## Picking a crystal by its formation energy among crystals of space group R32

Target: a formation energy of -1.07 eV/atom, with a tolerance of 0.04 eV/atom, from a pool of 9 crystals of space group R32. We calculate candidates one by one with SevenNet-0+D3(BJ) in SevenNet 0.13.0.

The table shows the volume per atom of every candidate, taken from earlier calculations.

```
candidate  volume per atom (Å³)
BaTiAl2O6                  10.8
AlInO3                     10.7
CsLiBi2O6                  14.9
BaAl2SnO6                  11.2
CaZrAl2O6                   9.9
BaHfAl2O6                  10.8
BaZrAl2O6                  10.9
LaScAl2O6                  10.3
SrZrAl2O6                  10.3
```

In earlier results for crystals of space group R32, the formation energy was mostly higher where the volume per atom was larger. This tells us which candidate to try next. Starting with BaHfAl2O6, we get -3.01 eV/atom. Since that is too low, we choose CsLiBi2O6, with a larger volume per atom of 14.9 Å³, and obtain -1.09 eV/atom. That is close enough to -1.07 eV/atom. This crystal is the answer, and the search took two runs.